Here the search runs over 10 sheets that contain sulfur: the aim is an interlayer binding energy of 0.362 J/m², within 0.010 J/m², and each candidate is calculated on its own with PBE+D3(BJ) in GPAW.

Earlier calculations already give the layer spacing of each candidate, as the table below shows.

| candidate | form | layer spacing (Å) |
|---|---|---|
| In2SeS | parallel, Se over S | 8.937 |
| MoS2 | turned 180°, S over S | 6.630 |
| ScInTe2S | parallel, S over Te | 10.199 |
| Bi2Te2S | turned 180°, Te over S | 9.973 |
| NbS2 | parallel, S over a deeper S | 5.753 |
| MoTeS | parallel, S over Te | 7.061 |
| WS2 | turned 180°, S over W | 6.089 |
| Ta2SiS2 | turned 180°, S over S | 9.204 |
| AlInCdS4 | turned 180°, S over S | 13.227 |
| InS | turned 180°, S over In | 8.116 |

The choice is guided by what earlier results show for sheets that contain sulfur: those with a larger layer spacing mostly have a lower interlayer binding energy.

The search opens with InS, and the result is 0.285 J/m².

The last result is too low. Going to a smaller layer spacing means MoS2, with 6.630 Å, and its result is 0.339 J/m².

From the last two results, the linear estimate is a layer spacing of about 5.997 Å. WS2 comes nearest among those not yet tried, with 6.089 Å, and gives 0.530 J/m².

Here the search runs out of candidates. The guiding rule and the figures gathered over three runs suggest that the crystal in question ought to have a layer spacing between 6.089 Å and 6.630 Å. None of the untried crystals falls within those bounds, however. The best result remains that of MoS2, at 0.339 J/m².